# Crystals of three elements: identification of a crystal with a specified minimum direct gap

Calculations with PBEsol in CP2K were performed for one candidate at a time, to identify which of 13 crystals of three elements has a minimum direct gap of 1.291 eV within 0.050 eV. Structural relaxation was carried out beforehand with rev-vdW-DF2.

The following table lists the known mean atomic mass of each candidate.

| candidate | structure | mean atomic mass (u) |
|---|---|---|
| Bi2TeO2 | R3m | 115.5 |
| PtSnS4 | P-3m1 | 73.7 |
| MgSn3O4 | P4mm | 55.6 |
| WMoS4 | P-6m2 | 68.0 |
| WMoTe4 | Pmma | 131.7 |
| WMo3O12 | Pm | 41.5 |
| WMoTe4 | C2/m | 131.7 |
| As2TeO2 | R3m | 61.9 |
| ZrPtS4 | P-3m1 | 69.1 |
| Sn3Se5S | P3m1 | 87.0 |
| GeSn3O4 | Cm | 61.6 |
| WMoO4 | P-6m2 | 57.3 |
| GePb3O4 | Cm | 94.8 |

Within crystals of three elements, earlier results link a higher mean atomic mass to a smaller minimum direct gap in most cases. The candidates were chosen on this basis.

1. The first candidate is ZrPtS4, with a minimum direct gap of 0.980 eV.
2. Too low. Moving to a lower mean atomic mass, the next candidate is MgSn3O4 (55.6 u), which yields 1.717 eV.
3. From a straight line through the previous two results, the target corresponds to a mean atomic mass of about 63.4 u. As2TeO2, at 61.9 u, is nearest among those left. Its result is 0.543 eV.
4. The linear estimate from the last two results is a mean atomic mass of about 57.9 u. The closest remaining candidate is WMoO4, with 57.3 u, and it yields 1.319 eV.

The result matches the target of 1.291 eV within the tolerance, so this is the crystal sought.